For WMo3Te8 (Imm2), the strain along [100] under uniaxial stress is varied until the mean nearest-neighbour distance equals 2.7123 Å within 0.0006 Å. Each run is an r2SCAN+rVV10 calculation in VASP 6.6.1. Calculations can be carried out for -2.4, -1.6, -0.8 and 0 % only, and at no other setting.

A first calculation at 0 % returns 2.7242 Å.

The current value is too high. Since stretching a crystal usually moves its atoms apart, the next run uses −0.8 %. It gives 2.7204 Å.

By a linear estimate, the target lies at about −2.51 %. Running at the nearest available setting, −2.4 %, gives 2.7124 Å.

The result meets the target of 2.7123 Å within tolerance. The search ends after three runs.